Selection from crystals that contain caesium by formation energy

Among 14 crystals that contain caesium, a crystal with a formation energy of −1.21 eV/atom, within 0.09 eV/atom, is sought. Each candidate is calculated in turn with PBE using the unnamed plane-wave code.

Earlier calculations give the following values of volume per atom for the candidates.

<table>
<tr><th>candidate</th><th>structure</th><th>volume per atom (Å³)</th></tr>
<tr><td>Cs3CoF6</td><td>Fm-3m</td><td>22.003</td></tr>
<tr><td>CsLuTi2O6</td><td>Amm2</td><td>13.600</td></tr>
<tr><td>Cs4NbBiI12</td><td>R-3m</td><td>50.001</td></tr>
<tr><td>CsCuAuCl3</td><td>Ama2</td><td>31.972</td></tr>
<tr><td>Cs2RbF3</td><td>I4/mmm</td><td>27.097</td></tr>
<tr><td>Cs2HgMoF6</td><td>Fm-3m</td><td>25.159</td></tr>
<tr><td>CsAu3AsCl</td><td>P3m1</td><td>33.292</td></tr>
<tr><td>Cs2CoNiCl6</td><td>P-3m1</td><td>28.235</td></tr>
<tr><td>CsSe2O6</td><td>Fd-3m</td><td>13.684</td></tr>
<tr><td>CsInCl3</td><td>Fm-3m</td><td>34.852</td></tr>
<tr><td>CsGaBrF2</td><td>Imm2</td><td>30.423</td></tr>
<tr><td>Cs2PdBr4</td><td>P4/mmm</td><td>44.813</td></tr>
<tr><td>Cs2PtBr3Cl3</td><td>R3m</td><td>35.455</td></tr>
<tr><td>Cs2YAgF6</td><td>Fm-3m</td><td>20.693</td></tr>
</table>

Earlier results for crystals that contain caesium show that a larger volume per atom mostly comes with a higher formation energy. This trend guides the choice of candidates.

1. First, CsLuTi2O6 is calculated. Its formation energy is −2.82 eV/atom.
2. Too low. Moving to a larger volume per atom, the next candidate is CsCuAuCl3 (31.972 Å³), with a result of −0.87 eV/atom.
3. The linear estimate from the last two results is a volume per atom of about 28.769 Å³. Cs2CoNiCl6, with 28.235 Å³, is the nearest remaining candidate. Its result is −1.25 eV/atom.

The search ends here, since this crystal meets the target within the tolerance.